Goal: which of 14 crystals that contain potassium has a maximum zone-centre phonon frequency without LO shift of 188.52 cm⁻¹, within 20.00 cm⁻¹? Maximum zone-centre phonon frequency without LO shift calculated one candidate at a time, with SevenNet-0 in SevenNet.

The table lists the volume per atom for each candidate. These values come from earlier calculations.

```
candidate,structure,volume per atom (Å³)
K5I2N,P4/mmm,38.8
KPbAs,P4_2/mmc,35.3
K2GeSnO4,C2,17.8
K2NbVO6,Fm-3m,12.4
KYHf2O6,P4/mmm,13.7
KScTi2O6,Pmm2,13.0
K3CeF6,Fm-3m,22.5
KInIr,half-Heusler,26.5
K2TaSbO6,Fm-3m,13.0
KLaSn2O6,I-42m,13.7
KLi2AuO2,I4mm,15.2
K3NaW2O6,P-3,21.1
KHf2InO6,P4/mmm,13.9
KYHf2O6,Amm2,14.0
```

Earlier results on crystals that contain potassium: as the volume per atom rises, the maximum zone-centre phonon frequency without LO shift mostly falls. A larger volume per atom usually means a lower maximum zone-centre phonon frequency without LO shift. This guides which candidate to try.

K2GeSnO4 first. Result: 653.03 cm⁻¹.

Over target, so larger volume per atom next. Candidate KPbAs, volume per atom 35.3 Å³. Result: 272.10 cm⁻¹.

Too high. Next comes K5I2N, whose volume per atom is larger at 38.8 Å³. Its result is 201.26 cm⁻¹.

So this crystal meets the target of 188.52 cm⁻¹. Search finished after three runs.